We want the strain along [100] under uniaxial stress at which SiGe7 (Cm) has a band gap of 0.522 eV, with a tolerance of 0.010 eV. Each run is an r2SCAN calculation in VASP 6.6.1. For this question, the set of allowed settings is fixed: 0, +0.75, +1.5 and +2.25 %.

We start at +0.75 %. The result is 0.473 eV. The value is below the target. With only one run we cannot tell which way to move, so we try +2.25 %. The result is 0.308 eV.

A straight line through the last two runs reaches the target at about +0.30 %. The nearest available setting is 0 %, and it gives 0.528 eV. This result is within the tolerance, and the search ends after three runs.